Calculations with PET-MAD-S 1.6 in UPET 0.3.1 are used to determine the pressure at which the maximum zone-centre phonon frequency without LO shift of La2ScAlO6 (P4/mmm) equals 783.89 cm⁻¹, within 2.00 cm⁻¹. Calculations can be carried out at the following settings only: 0, 2.5, 5 and 7.5 GPa.

At 2.5 GPa, the calculation yields 749.82 cm⁻¹. This is too low, and from a single run the direction of the next step cannot be known. A second run is therefore made at 7.5 GPa, giving 782.76 cm⁻¹. Since this lies within the tolerance, no further run is needed.